Calculations with PBEsol in GPAW were used to find the thickness of a film with (10-10) faces that brought the density of states near the Fermi level of Zr (hcp) to 1.385 states/eV per atom, within 0.020 states/eV per atom. The runs were limited to 5.5, 8.3, 11 and 13.8 Å. No other settings were possible.

The series began at 8.3 Å, with a result of 1.737 states/eV per atom. Since the value was too high and one run gave no direction, the next run was placed at 11 Å. Result: 1.391 states/eV per atom. The result lay within the tolerance, so the search stopped there.